Calculations with PBE in GPAW 26.7.0 are used to determine the pressure at which the mean nearest-neighbour distance of SrScCu10 (P6/mmm) equals 2.48 Å, within 0.01 Å. The settings at which a calculation may be performed are restricted to 0, 4, 8 and 16 GPa.

First, the calculation is carried out at 0 GPa. The result is 2.57 Å. The next setting is fixed by the observation that pressure usually brings the atoms closer together. As the present value is too high, the run is made at 4 GPa. It gives 2.54 Å. The change was in the right direction but too small. A run at 16 GPa, further along, yields 2.48 Å. This is within the tolerance, and the search is ended.